It is asked which of 11 tungsten-doped crystals that contain nitrogen has a substitution energy of 3.26 eV, within 0.10 eV. The substitution energy is calculated with PBEsol in Quantum ESPRESSO 7.5 for one candidate at a time. Values of the distance to the site's neighbours are available from earlier calculations for all candidates and are summarised in the following table.

```
candidate  crystal structure                     defect  mean distance to neighbours (Å)
TaNb2N3                 Amm2  W-doped, cell of 30 atoms                           2.1878
Hf2CN                   R-3m  W-doped, cell of 28 atoms                           2.2565
TiMoN2              P6_3/mmc  W-doped, cell of 32 atoms                           2.1212
Nb2Cr2CN                P4mm  W-doped, cell of 24 atoms                           2.1598
HfTi2N3                P-3m1  W-doped, cell of 24 atoms                           2.1956
Nb3CN2                 P-6m2  W-doped, cell of 24 atoms                           2.2008
ZrTiN2                 P-6m2  W-doped, cell of 36 atoms                           2.1563
HfTi3C3N                 R3m  W-doped, cell of 32 atoms                           2.1654
Ti2NbMoN4              P-3m1  W-doped, cell of 32 atoms                           2.1606
CrN                rock salt  W-doped, cell of 32 atoms                           2.0940
Hf3C2N                I4/mmm  W-doped, cell of 30 atoms                           2.2678
```

Among tungsten-doped crystals that contain nitrogen, earlier results indicate that the substitution energy is mostly higher where the distance to the site's neighbours is larger. The candidates are selected with this in mind.

The calculation is first performed for W-doped ZrTiN2, yielding a substitution energy of 2.74 eV. Since the value falls short of the target, a candidate with a larger distance to the site's neighbours is chosen, namely W-doped TaNb2N3 (2.1878 Å). The calculation yields 1.55 eV. The calculation for W-doped TaNb2N3 leads away from the target, contrary to the rule of thumb. Other factors besides the distance to the site's neighbours must be involved, and the search is resumed. To raise the result, a crystal with a larger distance to the site's neighbours is required, and W-doped Hf3C2N, with 2.2678 Å, is selected. It gives 3.27 eV. With this, the crystal that was sought has been found.